This entry finds the biaxial strain in the (0001) plane at which the density of SiP2O7 (P6_3/m) reaches 2.81 g/cm³, within 0.01 g/cm³. Calculations with PBEsol in VASP supply each value. Only the settings -1, 0, +1 and +2 % are available for this search.

A first run at −1 % returns 2.91 g/cm³. The value so far is too high. Since stretching a crystal usually lowers its density, the search moves to +1 %, which gives 2.81 g/cm³. The value falls within the tolerance of the target, which ends the search.